Target: a volume per atom of 10.199 Å³, within 0.005 Å³, for TaMoN2 (P3m1). Setting varied: strain along [0001] under uniaxial stress. Method: PET-OMAD-S in UPET. Calculations are available only at -1, -0.5, 0, +0.5 and +1 %.

Run one, at 0 %: 10.219 Å³.
The current value is too high, and stretching a crystal usually gives it more volume. This points to -1 % as the next setting. It gives 10.172 Å³.
A straight line through the two latest results meets the target near -0.43 %, so the next run uses -0.5 % and gives 10.196 Å³.
Result: -0.5 %, giving 10.196 Å³, which meets the target after three runs.

Each run mentioned above appears in the table below, earliest first.

| strain (%) | volume per atom (Å³) |
|---|---|
| 0 | 10.219 |
| -1 | 10.172 |
| -0.5 | 10.196 |